## Transverse speed of sound among crystals that contain gallium

We look for a crystal with a transverse speed of sound of 3.063 km/s, allowing 0.060 km/s. There are 10 candidates, all crystals that contain gallium. The calculations use MACE-MPA-0 in MACE, one candidate at a time. Each candidate has a known volume per atom from earlier calculations. See the table.

\begin{tabular}{lrr}
\hline
candidate & structure & volume per atom (Å³) \\
\hline
Ti6GaPb & Pm-3 & 17.37 \\
Sc2Ga3In3O12 & R3 & 11.67 \\
ScAl2GaS6 & R3 & 18.72 \\
GaAlAs2 & P3m1 & 23.62 \\
AlGaInSb2As & Cm & 29.67 \\
YAl2GaN4 & Pm & 12.68 \\
MgGa2O4 & spinel & 10.75 \\
GaInSb2 & P3m1 & 32.88 \\
Ga3Ag2 & P-3m1 & 19.65 \\
Cr3GaN & Pm-3m & 11.18 \\
\hline
\end{tabular}

We choose by volume per atom. For crystals that contain gallium, a larger volume per atom has mostly gone with a lower transverse speed of sound.

The calculation for Ga3Ag2 comes first. It gives a transverse speed of sound of 0.827 km/s. The result is below the target. We pick a crystal with a smaller volume per atom. This is MgGa2O4, at 10.75 Å³. It gives 3.809 km/s. A straight line through the last two results puts the target at a volume per atom of about 12.98 Å³. Of those left, YAl2GaN4 comes nearest, with 12.68 Å³. It gives 3.560 km/s. Draw a straight line through the last two results. It meets the target at a volume per atom of about 16.53 Å³. So we try Ti6GaPb, whose volume per atom is 17.37 Å³. It gives 2.451 km/s. Result: no crystal found. The runs so far and the search rule place the volume per atom between 12.68 Å³ and 17.37 Å³. No untried candidate lies in that range. The closest value came from YAl2GaN4, with 3.560 km/s.